Searching among crystals that contain tantalum for a target volume per atom

The task is to find, among 12 crystals that contain tantalum, one whose volume per atom is 10.45 Å³ to within 0.30 Å³. Each candidate is calculated in turn with mBEEF in VASP.

The mean atomic mass of all candidates is known beforehand and is given in the table.

```
candidate	mean atomic mass (u)
TaPt (P4/nmm)	188.0
TaNb6 (I4/mmm)	105.5
Ta3W2 (I4/mmm)	182.1
Ta2Al3Co (R-3m)	83.6
Ta3Nb2 (I4/mmm)	145.7
TiTaN (P4/nmm)	80.9
TaNbW2 (Heusler)	160.4
HfTaO4 (P-42_1m)	70.6
LiTaO3 (R3c)	47.2
Ta2Al3Cu (R-3m)	84.4
Ta2VC3 (P-3m1)	74.8
ZrTaN (P4/nmm)	95.4
```

Earlier results for crystals that contain tantalum show that those with a higher mean atomic mass mostly have a larger volume per atom. We use this to guide the choice. Our first calculation is for Ta3W2, with a result of 16.41 Å³. Since we are above the target, we move to a lower mean atomic mass. The candidate is HfTaO4 (70.6 u), and it gives 12.02 Å³. The result is above the target, so the next candidate should have a lower mean atomic mass. We take LiTaO3, whose mean atomic mass is 47.2 u, and get 10.44 Å³. That is within the tolerance, so this crystal is the one we wanted.